Using LAMMPS 22 Jul 2025 with MEAM, I searched for the strain along [100] under uniaxial stress at which the volume per atom of NiCu3 (I4/mmm) comes to 11.552 Å³, within 0.005 Å³. The runs are limited to the following settings: -2, -1, 0, +1 and +2 %.

First run at -2 %: 11.530 Å³.

The value so far is too low. Since stretching a crystal usually gives it more volume, the next run goes to 0 %, which gives 11.572 Å³.

A straight line through the last two runs reaches the target at about -1.0 %. The nearest available setting is -1 %, which gives 11.550 Å³.

Good enough. The search ends here, after three runs in total.